### Selecting from crystals with the wurtzite structure by electronic permittivity

We seek, among 11 crystals with the wurtzite structure, a crystal whose electronic permittivity is 8.332 to within 0.300. Each candidate is calculated in turn using PBEsol in VASP 6.6.1.

From earlier calculations, the candidates have the following minimum direct gap:

| candidate | minimum direct gap (eV) |
|---|---|
| MgTe | 2.387 |
| LiF | 7.589 |
| BeSe | 3.957 |
| BAs | 2.130 |
| BP | 2.684 |
| MgO | 3.368 |
| AlAs | 1.706 |
| MgSe | 2.524 |
| MgS | 3.314 |
| AlP | 2.331 |
| BeS | 5.027 |

For crystals with the wurtzite structure, earlier results indicate that the electronic permittivity is mostly lower where the minimum direct gap is larger. The choice of candidates follows this trend. Start with MgS. The result is 4.114. The result is below target, so a smaller minimum direct gap is called for. AlAs has 1.706 eV and comes out at 9.537. The line through the two most recent results reaches the target near a minimum direct gap of 2.063 eV. We take BAs (2.130 eV) and obtain 9.716. BAs does not follow the expected trend, and its result lies further from the target. Factors other than the minimum direct gap play a part. We continue. As the value was too high, I moved to MgSe, whose minimum direct gap of 2.524 eV is larger. It gave 4.725. A linear estimate based on the last two runs points to a minimum direct gap of about 2.239 eV. AlP, at 2.331 eV, is the nearest remaining choice and gives 8.406. This is the required crystal. The search took five runs.